Which of 14 crystals of space group Pmmm has a transverse speed of sound of 2.33 km/s, to within 0.05 km/s? Candidates are calculated one after another with PBE in the unnamed plane-wave code.

The table below shows the mean nearest-neighbour distance of each candidate, as obtained in earlier calculations.

```
candidate   mean nearest-neighbour distance (Å)
TiTaSi2                                   2.600
HfWSiGe                                   2.662
HfVSi2                                    2.632
TiNbSi2                                   2.604
NiPtW2                                    2.631
TiVSi2                                    2.553
ZrTiSi2                                   2.714
Ti2CdPb                                   2.976
Fe5Ni4Pt                                  2.494
HfPdWSi                                   2.740
SnPb3Se2S2                                3.025
Zn2NiCu                                   2.557
ZrVSi2                                    2.652
BaSrHfTiO6                                2.179
```

Previous results for crystals of space group Pmmm suggest that the transverse speed of sound is mostly lower when the mean nearest-neighbour distance is larger, and the candidates are chosen accordingly. The initial calculation, for HfWSiGe, returns 2.46 km/s. Too high, so ZrTiSi2 is tried next, with a larger mean nearest-neighbour distance of 2.714 Å. Its result is 2.68 km/s. Contrary to expectation, ZrTiSi2 gives a value further from the target. The mean nearest-neighbour distance is evidently not the only factor, and the search proceeds. With the value too high, HfPdWSi is chosen next for its larger mean nearest-neighbour distance of 2.740 Å. The calculation returns 2.36 km/s. The deviation from the target is within the tolerance, which identifies this crystal as the one sought.